Calculations with PBEsol in GPAW 26.7.0 determine the biaxial strain in the (100) plane at which the in-plane stress of Al2In4SbAs5 (Cm) comes to 2.0 GPa, within 0.2 GPa. Settings other than -2, -1, +1 and +2 % are not available.

Starting at -1 % gives -1.2 GPa.

Because more stretching needs more tensile stress, a value that is too low calls for a move to +1 %. That setting gives 1.1 GPa.

A linear estimate from the last two runs puts the target near +1.8 %. The closest setting available is +2 %, which gives 2.1 GPa.

The target 2.0 GPa is met within the tolerance, which ends the search after three runs.